A hunt through crystals that contain boron for a given density

We look among 10 crystals that contain boron for a density of 5.15 g/cm³, within 0.20 g/cm³. The density is computed for a single candidate at a time, using MACE-MPA-0 in MACE.

Here are the candidates with their mean atomic mass, which is already known.

| candidate | structure | mean atomic mass (u) |
|---|---|---|
| HfB | rock salt | 94.65 |
| Al3B4PN6 | Imm2 | 17.09 |
| CrNi2B3 | Amm2 | 33.64 |
| Ga4BSb2As3 | R3m | 75.80 |
| MoB | I4_1/amd | 53.38 |
| VCrB4 | Pmma | 24.36 |
| Al2B2AsPN2 | P3m1 | 26.19 |
| AlB2As3 | P3m1 | 45.56 |
| InBAsP | R3m | 57.88 |
| ZrB | rock salt | 51.02 |

The choice follows a trend seen in earlier results for crystals that contain boron. In these crystals, the density mostly rises with the mean atomic mass. A higher mean atomic mass usually means a higher density. We start with Al2B2AsPN2. The result is 3.57 g/cm³. The result is below the target. We turn to a crystal with a higher mean atomic mass: AlB2As3, at 45.56 u. Its result is 4.53 g/cm³. A straight line through the last two results puts the target at a mean atomic mass of about 58.07 u. Of the crystals left, InBAsP comes closest, at 57.88 u. It gives 4.77 g/cm³. Draw a straight line through the last two points. It reaches the target at a mean atomic mass of roughly 77.39 u. Ga4BSb2As3, at 75.80 u, is the closest match left. It gives 5.31 g/cm³. That matches the target of 5.15 g/cm³. The search ends here, after four runs.